The aim was to find the biaxial strain in the (001) plane at which the strain normal to the plane of Ba3Ti2SnO9 (Cmmm) reached 2.2 %, within 0.2 %. This was determined by calculations with rigid-ion Morse in LAMMPS. At no setting other than -2, -1, +1 and +2 % was a run possible.

The run at −1 % came first and gave 1.0 %. It was known that a crystal that is stretched in a plane usually gets thinner across it. As the value was too low, −2 % was chosen next, and it gave 2.1 %. This lay within the tolerance, and no further settings were tried.